Locating a wanted mean nearest-neighbour distance among crystals that contain lead

Here the question is which of 10 crystals that contain lead reaches a mean nearest-neighbour distance of 2.66 Å, within 0.04 Å. We answer it by calculating one candidate after another with LDA in CP2K.

We already know the mean atomic mass of every candidate and list it below.

```
candidate	mean atomic mass (u)
Na4PbO3 (Cc)	43
Si3Pb (R3m)	73
CdPbI4 (P3m1)	138
Sn4Pb4TeSe3S4 (I4/mmm)	112
Pb2SeS (P4/nmm)	131
VInPb2O6 (Pmm2)	68
CaPb3 (Cu3Au type)	165
ZnPbAsP (P3m1)	95
MgPbSe2 (R3m)	97
Co2Sn3Pb (Fmm2)	114
```

The choice follows a trend from earlier results for crystals that contain lead: those with a higher mean atomic mass mostly have a larger mean nearest-neighbour distance. A calculation for Sn4Pb4TeSe3S4, the first candidate, yields 2.93 Å. Too high, so we pick a crystal with a lower mean atomic mass. The choice is ZnPbAsP, at 95 u, which gives 2.45 Å. The last two results, joined by a straight line, reach the target at a mean atomic mass of about 102 u. Next comes MgPbSe2, the closest left at 97 u, which gives 2.64 Å. This crystal fits the target of 2.66 Å, and the search concludes after three runs in total.